I want to find the pressure at which Mo4Se7S (Cm) has a band gap of 1.66 eV, to within 0.01 eV. The runs use PBE0@PBE in GPAW 26.7.0. Structural relaxation was done beforehand with PBE+D3(BJ). The setup allows runs at 0, 1, 2, 3 and 4 GPa, with no settings in between or beyond these.

The run at 0 GPa comes out at 1.82 eV. The starting point was the extreme setting, and the value it produced was too high. Because no setting lies further out, the remaining candidates are all on one side. Running 2 GPa gives 1.66 eV. This lies within the tolerance of the target, so the search ends here.